Which of 11 tellurium-doped crystals that contain selenium has a gap between filled and empty levels of 0.58 eV, within 0.09 eV? We calculate the gap between filled and empty levels for one candidate at a time, using r2SCAN in the unnamed code. Below is the distance to the site's neighbours of each candidate. These numbers are from earlier calculations.

| candidate | crystal structure | defect | mean distance to neighbours (Å) |
|---|---|---|---|
| CdHg2Se2S | Cmc2_1 | Te-doped, cell of 36 atoms | 2.79 |
| Rb5CuSe3 | P-62m | Te-doped, cell of 27 atoms | 2.67 |
| Ga2Se2S | Imm2 | Te-doped, cell of 45 atoms | 2.61 |
| GaCuSe2 | I-42d | Te-doped, cell of 32 atoms | 2.84 |
| Mo3Se4 | R-3 | Te-doped, cell of 28 atoms | 2.74 |
| MgCdSeS | Pmm2 | Te-doped, cell of 32 atoms | 2.76 |
| Cd3SeS2 | Imm2 | Te-doped, cell of 30 atoms | 2.79 |
| CdSe | wurtzite | Te-doped, cell of 36 atoms | 2.97 |
| MgPSe3 | – | Te-doped, sheet, cell of 40 atoms | 2.42 |
| Zn5HgSeS5 | P3m1 | Te-doped, cell of 48 atoms | 2.56 |
| Mg2ZnSe2S | Cmc2_1 | Te-doped, cell of 48 atoms | 2.71 |

For tellurium-doped crystals that contain selenium, earlier results show that the distance to the site's neighbours and the gap between filled and empty levels mostly move in opposite ways. So a larger distance to the site's neighbours points to a smaller gap between filled and empty levels. I chose candidates with this in mind. The first candidate is Te-doped Zn5HgSeS5. Its gap between filled and empty levels comes out as 1.41 eV. The value is too high, so the next crystal needs a larger distance to the site's neighbours. We try Te-doped Rb5CuSe3 (2.67 Å) and get 0.65 eV. It meets the target within the tolerance. The search needed two runs to find this crystal.